The aim was to find the biaxial strain in the (0001) plane at which the density of ZrSiC2 (R3m) reached 4.253 g/cm³, within 0.020 g/cm³. This was determined by calculations with PET-OMat-S in UPET. Only the settings 0, +1.5, +3 and +4.5 % were open to calculation.

A first calculation at +1.5 % yielded 4.301 g/cm³. +3 % was tried next and gave 4.219 g/cm³. It had been chosen because the value was too high and because stretching a crystal usually lowers its density. Neither +1.5 % nor +3 % gave a result within the tolerance, although the two settings were neighbours and their results enclosed the target of 4.253 g/cm³. Of the two, +3 % was closer, with 4.219 g/cm³. The target would have been reached at about +2.4 % on a straight line between them.